Which of 10 crystals of four elements has a formation energy of -1.5918 eV/atom, within 0.0800 eV/atom? The formation energy is calculated with r2SCAN in VASP, one candidate at a time.

For each candidate the mean nearest-neighbour distance is already known from earlier calculations:

```
candidate     structure  mean nearest-neighbour distance (Å)
CdCu2SnSe4        I-42m                                 2.47
YSc3In4N8          P3m1                                 2.14
Zr2HfWSi4            Pm                                 2.55
Si3Ge4Sn8Pb        P3m1                                 2.60
VRu2WO8            Cmmm                                 1.93
MgZn2CoF8           P-1                                 2.00
Zr3HfC2N2          Cmmm                                 2.30
CsLiWO4             I-4                                 2.00
Zr2TiNbN2          Amm2                                 2.15
Al5Ga3Sb4As4         Pm                                 2.53
```

In crystals of four elements, as earlier results show, the formation energy is mostly higher where the mean nearest-neighbour distance is larger. This points to which candidate to take.

1. The search starts with VRu2WO8, which gives -1.8228 eV/atom.
2. Since the value is too low, we choose MgZn2CoF8, whose mean nearest-neighbour distance is larger, at 2.00 Å. Its result is -2.8345 eV/atom.
3. With MgZn2CoF8, the value moved away from the target instead of towards it. This shows that the mean nearest-neighbour distance does not settle the matter alone, and the search continues. To bring the value up, we pick a crystal whose mean nearest-neighbour distance is larger: Zr3HfC2N2, at 2.30 Å. The result is -1.5967 eV/atom.

This is the crystal we were looking for, so the search ends here.